To establish the biaxial strain in the (001) plane that gives MnAlInNi (P4/mmm) a maximum atomic spin moment of 2.54 μB, within 0.01 μB, a series of PBEsol calculations is run in VASP. Calculations are available only at 0, +1, +2 and +3 %.

A first calculation at 0 % yields 2.41 μB. A value that is too low at the very edge of the range leaves only one direction open. Accordingly, +1 % is tried next, with a result of 2.47 μB. A linear estimate from the last two runs places the target at about +2.2 %. The run is made at +2 %, the nearest available setting, and gives 2.54 μB. This satisfies the tolerance. The search therefore ends, having required three runs in total.

For reference, all runs are collected in the table below in chronological order.

| strain (%) | max. spin moment of an atom (μB) |
|---|---|
| 0 | 2.41 |
| 1 | 2.47 |
| 2 | 2.54 |